Using GLLB-SC calculations in GPAW 26.7.0, one crystal at a time, we look among 10 single layers for an effective electron mass of 0.237 mₑ, within 0.020 mₑ. The crystal structures used here had been relaxed beforehand with another method, rev-vdW-DF2. We start from what earlier calculations have already established, namely the band gap of each candidate, given in the table that follows.

| candidate | band gap (eV) |
|---|---|
| MoSe2 | 2.078 |
| WS2 | 2.527 |
| BAs | 1.385 |
| W2Te3Se | 1.679 |
| Si3H | 1.508 |
| ZnSnS2 | 2.971 |
| In2BrCl | 4.050 |
| GeSnBi4Te8 | 1.254 |
| BiIO | 3.081 |
| PdSeO3 | 2.203 |

The search is guided by a trend seen in earlier results for single layers. In these, the ones with a larger band gap mostly have a larger effective electron mass as well.

For WS2, our first candidate, the result is 0.311 mₑ.

This is too high, so we turn to a crystal with a smaller band gap: PdSeO3, whose band gap is 2.203 eV. It gives 3.059 mₑ.

With PdSeO3 the value moved the wrong way, which shows that the band gap is not the only thing that matters. We carry on. Since the result is too high, we choose GeSnBi4Te8, whose band gap of 1.254 eV is smaller. The calculation gives 0.121 mₑ.

A linear estimate from the last two points places the target at a band gap of roughly 1.291 eV. We therefore take BAs (1.385 eV), the nearest of those left, and obtain 0.191 mₑ.

Since the result is too low, we choose Si3H, whose band gap of 1.508 eV is larger. The calculation gives 0.222 mₑ.

The result meets the condition, so this is the crystal sought, found after five runs.